Our question: at what biaxial strain in its plane does the film height of TiSnS4 (single layer) reach 2.825 Å, within 0.007 Å? We answer it with PBE calculations in VASP 6.6.1. The answer must come from the settings we can actually run. Those are -2.4, -1.2, 0, +1.2 and +2.4 %, and only those.

Run one, at 0 %, gives 2.905 Å. Too high. We need a second point to see which way the value moves. At +1.2 % it is 2.867 Å. A linear estimate from the last two runs puts the target near +2.5 %. We take the closest setting we have, +2.4 %. The result is 2.830 Å. That does it. The setting +2.4 % gives 2.830 Å, which meets the target of 2.825 Å, after three runs.